At which biaxial strain in the (001) plane does the band gap of ZnHg2Te3 (C2) reach 0.38 eV, within 0.02 eV? Calculations with RPBE+D3 in GPAW answer this. Calculations are available only at the following settings: -1, 0, +1 and +2 %.

At 0 %, the first calculation gives 0.50 eV. This is too high, and a single run does not show which way to go. So a second run is made at +2 %. It gives 0.74 eV.

If we draw a straight line through the last two results, it meets the target near -1.0 %. We run at -1 %, the closest setting available, and obtain 0.38 eV. This is within the tolerance of the target, so the search ends here.